For TeSe3 (P4/mmm), the aim is a mean nearest-neighbour distance of 2.861 Å, within 0.001 Å, and the quantity to be varied is the strain along [001] under uniaxial stress. The calculations were carried out at the LDA level in CP2K 2026.2. Calculations are, however, available only at -0.8, 0, +0.8 and +1.6 %, so the answer must be drawn from these settings alone.

Starting at 0 %, one obtains 2.865 Å. As the value is above the target and the direction is not yet known, a second point is taken at +0.8 %, giving 2.861 Å. The result lies within the tolerance, so no further runs are needed.